Here we search among 10 crystals that contain cobalt for a crystal with a mean nearest-neighbour distance of 2.4736 Å, give or take 0.0200 Å. Each candidate is calculated separately with MACE-MPA-0 in MACE. The following table lists the candidates together with their mean atomic mass, which is already known.

| candidate | mean atomic mass (u) |
|---|---|
| CoPtRuSi6 (I4mm) | 58.18 |
| Co3Cu (I4/mmm) | 60.09 |
| Nb3CoNi7 (Cm) | 68.05 |
| MnCoNiRu (Pmmm) | 68.41 |
| CoIrRuW (Pmmm) | 134.02 |
| FeCoB2 (Imma) | 34.10 |
| Co6RuW (P-6m2) | 79.81 |
| Li6CoO4 (P4_2/nmc) | 14.96 |
| Fe2CoCuB4 (Imm2) | 34.68 |
| Fe2CoNiB4 (Pm) | 34.07 |

A helpful pattern comes from earlier results for crystals that contain cobalt: when the mean atomic mass is higher, the mean nearest-neighbour distance is mostly larger too. We use this to decide where to look.

1. A first calculation for MnCoNiRu gives 2.5646 Å.
2. Since the result is too high, the next candidate should have a lower mean atomic mass. Co3Cu, at 60.09 u, gives 2.5087 Å.
3. From a linear estimate based on the last two results, the target lies at a mean atomic mass of about 54.87 u. Among those left, CoPtRuSi6 is nearest (58.18 u) and gives 2.3821 Å.

At this point the search has come to an end without a match. Judging from the results so far and the rule that guided the search, the crystal we are looking for should have a mean atomic mass between 58.18 u and 60.09 u. However, none of the candidates we have not yet tried falls in that range, so there is nothing left to test. The closest result we obtained was that of Co3Cu, at 2.5087 Å, after three runs in total.